Sought is the pressure at which Li2TiWO6 (R3) has a density of 5.60 g/cm³ (within 0.03 g/cm³). Calculations with PW91 in SIESTA 5.4.2 are used for this. Only the settings 0, 3, 6 and 9 GPa can be used for the runs.

First, 0 GPa is tried. This gives 5.21 g/cm³. It is known that pressure raises the density. With the current value too low, the search was therefore moved to 6 GPa, which gave 5.55 g/cm³.

The last step went the right way but not far enough, so 9 GPa is tried next. It gives 5.69 g/cm³. A setting that meets the tolerance was not found. The results at 6 GPa and 9 GPa, which are neighbours among the available settings, lie on either side of 5.60 g/cm³, and the one at 6 GPa is closest, with 5.55 g/cm³. By linear interpolation, 5.60 g/cm³ would be reached at about 7.1 GPa.